**Finding a crystal with a target mean nearest-neighbour distance among crystals of space group Pm-3n**

This section identifies a crystal among 10 crystals of space group Pm-3n whose mean nearest-neighbour distance equals 2.607 Å within 0.030 Å. Each candidate is calculated in turn with SevenNet-0 in SevenNet 0.13.0. For every candidate, the mean atomic mass is already known and appears in the table below.

| candidate | mean atomic mass (u) |
|---|---|
| V3Sb | 69 |
| Ti3Sb | 66 |
| V3Sn | 68 |
| Cr3Si | 46 |
| PtW3 | 187 |
| Fe3As | 61 |
| Zr3Sn | 98 |
| MgO | 20 |
| Nb3Ni | 84 |
| Pt3O4 | 93 |

For crystals of space group Pm-3n, a higher mean atomic mass mostly goes with a larger mean nearest-neighbour distance in earlier results. We use this trend to choose the next candidate. The search begins with Zr3Sn, which yields 2.909 Å. Since the result is too high, the next candidate has a lower mean atomic mass. Cr3Si (46 u) gives 2.326 Å. A straight line through the last two results puts the target at a mean atomic mass of about 71 u. Of the remaining candidates, V3Sb comes closest (69 u) and gives 2.537 Å. A linear estimate from the last two results places the target near a mean atomic mass of 77 u. The nearest remaining candidate, Nb3Ni with 84 u, yields 2.628 Å. The crystal thus meets the target of 2.607 Å, and no further candidate is needed.